The band gap of crystals of three elements and the search for a target value

The question is which of 12 crystals of three elements has a band gap within 0.10 eV of 1.89 eV. Calculations with AM05 in ABINIT 10.8.3 are made for one candidate after another. The geometries used here come from an earlier relaxation with PBEsol.

The table below gives the known mean atomic mass for every candidate.

\begin{tabular}{lrr}
\hline
candidate & structure & mean atomic mass (u) \\
\hline
MgAl2S4 & spinel & 30 \\
LiBeSb & P4/nmm & 46 \\
SrMg2N2 & P-3m1 & 33 \\
InAlSb2 & R3m & 96 \\
Zn2SeS & P3m1 & 60 \\
Zn2CdS3 & P3m1 & 57 \\
AlCu2Mo & F-43m & 63 \\
ZrTa7Si8 & Amm2 & 99 \\
W3MoO12 & I4mm & 52 \\
TaInS2 & P-6m2 & 90 \\
Si4PbC5 & I-4m2 & 38 \\
SiGeO4 & Cmmm & 27 \\
\hline
\end{tabular}

Within crystals of three elements, earlier results show a trend. Those whose mean atomic mass is higher mostly have a band gap that is smaller. This trend guides which candidate is taken next. The search starts with LiBeSb, which gives 0.61 eV. Being below the target, this calls for a candidate with a lower mean atomic mass. SiGeO4, at 27 u, gives 3.04 eV. A straight line through the last two results puts the target at a mean atomic mass of about 36 u. Of the crystals left, Si4PbC5 comes nearest (38 u) and gives 0.77 eV. Line through the last two results: mean atomic mass ≈ 33 u. Nearest candidate left is SrMg2N2 at 33 u. It gives 1.86 eV. This value is within the tolerance. The search thus ends after four runs with this crystal.